### Finding the strain along [1-100] under uniaxial stress at which NbS (NiAs type) reaches a target transverse strain

Calculations with PET-MAD-S 1.6 in UPET were used to determine the strain along [1-100] under uniaxial stress at which NbS (NiAs type) attains a transverse strain of 1.0 %, within 0.1 %. Only the settings -3, -1.5, +1.5 and +3 % are accessible in the present set of runs.

At −1.5 %, the initial calculation yields 0.5 %. At this stage the result was too low. It is known that a crystal that is stretched in one direction usually shrinks across it, so −3 % was chosen next, giving 1.0 %. No further settings were tried, as this value falls within the tolerance. The search thus required two runs.